Tuning the density of PbZrO3 (Amm2) by biaxial strain in the (001) plane

This section determines, by calculation with PBE in VASP 6.6.1, the biaxial strain in the (001) plane that gives PbZrO3 (Amm2) a density of 7.503 g/cm³ to within 0.010 g/cm³. At settings other than -1, 0, +1 and +2 %, no runs could be done.

The first run, at -1 %, gives 7.748 g/cm³.

It is known that stretching a crystal usually lowers its density. With the current value too high, the search therefore moves to +1 %, where the result is 7.584 g/cm³.

By a linear estimate based on the last two runs, the target lies at about +2.0 %. The next run is therefore at +2 %, with the result 7.502 g/cm³.

With this value the tolerance is met, and the search is complete.